Our question concerns Ba2LaTaO6 (C2/m): what biaxial strain in the (001) plane brings its volume per atom to 15.893 Å³, give or take 0.020 Å³? To find out, we run r2SCAN+D3(BJ) calculations in the unnamed plane-wave code. For this task, the runs have been set up at -3, -2, -1 and 0 % and at no other settings.

As a starting point we take 0 %, and the result is 16.049 Å³. Our current result is too high, and we know that stretching a crystal usually gives it more volume. This tells us which side of the range to search, and the next run, with −2 %, gives 15.733 Å³. A straight line through the last two runs reaches the target at about −1.0 %. The nearest available setting is −1 %, and it gives 15.890 Å³. That is close enough to the target of 15.893 Å³, and the search stops after three runs.